Aim: find which of 11 crystals of space group Amm2 has a maximum zone-centre phonon frequency without LO shift of 527.62 cm⁻¹, within 10.00 cm⁻¹. The maximum zone-centre phonon frequency without LO shift is calculated with PET-OMat-S in UPET, one candidate at a time.

Known values of bulk modulus from earlier calculations are given in the table for each candidate.

```
candidate    bulk modulus (GPa)
TaNb4C5                     266
InNi2Cu                     141
Zn3GaNi3Pb                   89
ZrTa7Si8                    163
Cu5AuSn2                    101
WGeO5                       166
CoNi2Cu3P3                  166
Ba2AlSb                      28
Mn5Fe3Pt8                   169
Ga3InSb2As2                  48
AlGa7Au4                     74
```

Among crystals of space group Amm2, a higher bulk modulus mostly goes with a higher maximum zone-centre phonon frequency without LO shift, according to earlier results. We use this to choose the next candidate. Ga3InSb2As2 is calculated first. The maximum zone-centre phonon frequency without LO shift is 219.28 cm⁻¹. The last result is too low, so the search moves to a higher bulk modulus. ZrTa7Si8 (163 GPa) gives 403.68 cm⁻¹. A linear estimate places the target near a bulk modulus of 240 GPa. The next candidate is TaNb4C5 (266 GPa), the closest of those remaining, with a result of 525.04 cm⁻¹. The result is within the tolerance. This crystal is the answer. The search took three runs.